The question addressed here is at which pressure the lattice parameter b of ZrHfCrN3 (Imm2) comes to 3.578 Å within 0.001 Å. Calculations with SevenNet-l3i5 in SevenNet 0.13.0 provide the answer. Calculations are available only at the settings 0, 2, 4, 6 and 8 GPa.

The first run, at 6 GPa, gives 3.584 Å. The value obtained so far is too high. Since pressure usually shortens the lattice parameters, the next run uses 8 GPa, which gives 3.578 Å. This value lies within the tolerance of the target, so the search stops here.